We search 12 crystals that contain molybdenum for a maximum zone-centre phonon frequency without LO shift of 234 cm⁻¹, within 30 cm⁻¹, with one PET-OMAD-S calculation in UPET 0.3.1 per candidate.

The mean atomic mass of each candidate is already known:

```
candidate	mean atomic mass (u)
HfMoSi (P-62m)	100.8
CrMo2TeO12 (I4mm)	35.2
TaAl7CuMo2 (Cm)	56.8
Pd5Mo (P-62m)	104.7
Mo2AsN (P-6m2)	70.2
HfMo5N6 (C2/m)	61.9
Ta2VMoC4 (R-3m)	69.6
Hf2TiMoSi4 (Pmmm)	76.6
W3Mo5N8 (Cm)	71.5
BaMoO4 (I4_1/a)	49.5
CrMoO6 (P4/mmm)	30.5
Ru3Mo2 (P3m1)	99.0
```

Earlier results for crystals that contain molybdenum show that those with a higher mean atomic mass mostly have a lower maximum zone-centre phonon frequency without LO shift, which guides the choice.

First, Ta2VMoC4 is calculated, giving 704 cm⁻¹.

Since the result is too high, we turn to a higher mean atomic mass and take Pd5Mo (104.7 u). It gives 232 cm⁻¹.

The search therefore ends here, with this crystal as the one sought.